PBE calculations in Quantum ESPRESSO are used to find the thickness of a film with (010) faces that gives HfMo (Cmmm) a work function of 4.005 eV. A result within 0.008 eV counts as a match. Calculations can be run at 7.4, 9.8, 12.3 and 14.7 Å and at no other settings.

Starting at 12.3 Å gives a value of 4.028 eV. Too high. A single run cannot show the direction, so 14.7 Å is tried next. It gives 4.008 eV. The search ends here, after two runs. The result is within the tolerance.